The question is at what strain along [0001] under uniaxial stress the uniaxial stress of Ge3Sn (P6_3mc) equals 2.35 GPa, give or take 0.30 GPa. Each run is a GFN1-xTB calculation in tblite. Keep in mind that runs are restricted to -3, -1.5, +1.5 and +3 %.

Run one is at +1.5 % and yields 1.26 GPa. The value so far is too low. Since more stretching needs more tensile stress, the next setting to try is +3 %. It gives 2.48 GPa. That meets the target. At +3 %, the value is 2.48 GPa, and the search took two runs.